This section looks for the biaxial strain in the (100) plane that gives Hf3TiN4 (Cmmm) an in-plane stress of 4.0 GPa, allowing a tolerance of 1.0 GPa. The calculations were carried out with MACE-MPA-0 in MACE. For this part of the report, the only settings that could be modelled were -2, -1, +1 and +2 %.

A first run was made at −2 %, and the result is −10.4 GPa.

It is known that more stretching needs more tensile stress. As the result up to this point was too low, this pointed towards +1 %, which gave 4.6 GPa.

This is close enough to 4.0 GPa to meet the tolerance, and so the search ended.

Interpolation between the runs places exactly 4.0 GPa at about +0.88 %.